The aim is to identify, among 8 crystals that contain aluminium, a crystal whose band gap is 3.30 eV within 0.03 eV. Calculations with PBE in VASP are performed on one candidate at a time. The following table lists the candidates together with their mean atomic mass, which is already known.

```json
[
  {"candidate": "TiNbAl2Ni4 (R-3m)", "mean atomic mass (u)": 53.69},
  {"candidate": "Al5Ga3Sb3As5 (Cm)", "mean atomic mass (u)": 67.75},
  {"candidate": "AlCoCu2 (R3m)", "mean atomic mass (u)": 53.25},
  {"candidate": "LuScAlN3 (I4mm)", "mean atomic mass (u)": 48.15},
  {"candidate": "Al5InN6 (C2/m)", "mean atomic mass (u)": 27.81},
  {"candidate": "Li6AlPb5 (P3m1)", "mean atomic mass (u)": 92.05},
  {"candidate": "Ti3Al3RhRu5 (P4mm)", "mean atomic mass (u)": 69.40},
  {"candidate": "AlBSbP (R3m)", "mean atomic mass (u)": 47.63}
]
```

For crystals that contain aluminium, the band gap has been found in most cases to decrease as the mean atomic mass increases, which informs the selection of the next candidate. The first candidate is Al5Ga3Sb3As5, and its band gap comes out at 0.17 eV. Since the value falls short of the target, the search turns to a crystal with a lower mean atomic mass, namely Al5InN6 (27.81 u). The result is 3.29 eV. The value lies within the tolerance of the target, and the crystal sought has been identified after two runs.